Screening crystals of space group Cmcm for a target volume per atom

The question is which of 9 crystals of space group Cmcm reaches a volume per atom of 23.11 Å³, within 0.30 Å³. We answer it by calculating one candidate after the other with PBEsol in VASP. The table below lists the mean atomic mass of each candidate, which is already known.

\begin{tabular}{lr}
\hline
candidate & mean atomic mass (u) \\
\hline
BaCaTi2O6 & 36.9 \\
VPO4 & 24.3 \\
YRe2GeC & 109.2 \\
TiPO4 & 23.8 \\
Ta3N5 & 76.6 \\
MgAl2O4 & 20.3 \\
LiH2ClO & 12.1 \\
InAs & 94.9 \\
LaGa2Co & 84.3 \\
\hline
\end{tabular}

To choose the next candidate, we use a trend seen in earlier results for crystals of space group Cmcm: where the mean atomic mass is higher, the volume per atom is mostly larger as well.

Our first candidate, LiH2ClO, has a volume per atom of 10.72 Å³. The value lies below the target. Moving to a higher mean atomic mass, we calculate InAs, whose mean atomic mass is 94.9 u, and get 23.22 Å³. This crystal meets the requirement, which completes the search.